A band gap of 0.417 eV, within 0.100 eV, was sought among 11 crystals that contain selenium by calculating one candidate at a time with PBE0 in VASP 6.6.1. Relaxation of the crystal structures had been carried out with PBEsol before these calculations. For all candidates, the mean atomic mass is known in advance, as listed below.

```
candidate           mean atomic mass (u)
Hg5Te3Se2 (I-4m2)                    154
ScAl2InSe6 (R3)                       69
Zn3Hg3Te5Se (P31m)                   126
Sr4SeS3 (Pm-3m)                       66
ZnSe (zinc blende)                    72
Cd3Se2S (I-4m2)                       88
RbK3Na4Se4 (P-43m)                    51
Cs2ScAsSe (P-6m2)                     93
MgCdSeS (P3m1)                        62
BeCdTeSe (P3m1)                       82
Zn4TeSe2S (P3m1)                      72
```

The selection was guided by earlier results for crystals that contain selenium, in which a higher mean atomic mass is mostly accompanied by a smaller band gap.

The search was begun with Cd3Se2S, for which 2.343 eV was obtained. Too high a result led to the choice of a crystal with a higher mean atomic mass, namely Zn3Hg3Te5Se (126 u), which yielded 1.297 eV. As the value exceeded the target, Hg5Te3Se2, whose mean atomic mass is higher at 154 u, was calculated next and gave 0.371 eV. Since the result corresponds to the target of 0.417 eV, this crystal was taken as the one sought.